# Log: screening crystals of space group P3m1 that contain nitrogen by band gap

Goal: among 12 crystals of space group P3m1 that contain nitrogen, one with a band gap of 0.95 eV, within 0.10 eV. I run LDA in CP2K on the candidates one after the other. Here is the formation energy of each candidate, as known from earlier work:

```
candidate	formation energy (eV/atom)
Sc2BN3	-1.2795
MgSiN2	-1.1222
ScAlBN3	-1.3100
InBN2	-0.1628
InB5P3N3	-0.4210
ScAlIn2N4	-0.9661
Sc3Ga2InN6	-1.2865
In2PN	-0.0296
Co2IN	0.1846
Al2GaN3	-1.4397
ScGaIn4N6	-0.5734
Al3SbAsN	-0.3138
```

Among crystals of space group P3m1 that contain nitrogen, a higher formation energy has mostly gone with a smaller band gap in earlier results, so I let that guide the choice.

First run: Sc3Ga2InN6, with a band gap of 1.33 eV. The result is above the target, so I picked MgSiN2, with a higher formation energy of -1.1222 eV/atom. Result: 1.81 eV. The rule of thumb fails for MgSiN2: the result moved away from the target. There is more to it than the formation energy. To bring the value down I chose ScGaIn4N6, whose formation energy of -0.5734 eV/atom is higher. Its result is 0.46 eV. Linear estimate: formation energy about -0.7726 eV/atom. Nearest remaining: ScAlIn2N4, -0.9661 eV/atom. Result: 1.05 eV. Close enough to 0.95 eV. This is the one.